From 16 crystals of space group P4/mmm, a crystal with a formation energy of -2.50 eV/atom, within 0.10 eV/atom, is to be found. Candidates are calculated singly with PBE in VASP 6.6.1.

For each candidate, the mean nearest-neighbour distance from previous calculations is shown in the table below.

| candidate | mean nearest-neighbour distance (Å) |
|---|---|
| La2ZnPd | 3.210 |
| Sr3Ti2NbO9 | 2.135 |
| Sn2SbI | 3.190 |
| Mn6GePb | 2.620 |
| Hf3NbN4 | 2.221 |
| YTiSO2 | 2.201 |
| Ti2ZnNi | 2.642 |
| La2Al8Fe | 2.826 |
| FeNiO2 | 2.106 |
| Lu2VCrO6 | 2.043 |
| TiVAl2 | 2.738 |
| CsCaI2Cl | 3.168 |
| Na2TaNbO6 | 2.149 |
| TaCo2Ag | 2.626 |
| Mn2FePt9 | 2.761 |
| SrCaCo2O4 | 2.078 |

In choosing among the candidates, use is made of the observation that, for crystals of space group P4/mmm, a larger mean nearest-neighbour distance mostly goes with a higher formation energy.

The first candidate is La2Al8Fe, with a formation energy of -0.31 eV/atom. Since the value is too high, SrCaCo2O4 is calculated next for its smaller mean nearest-neighbour distance of 2.078 Å. The result is -1.84 eV/atom. The result is too high. Lu2VCrO6, whose mean nearest-neighbour distance is smaller at 2.043 Å, follows and gives -2.50 eV/atom. The search among the crystals ends here, since this one fulfils the condition.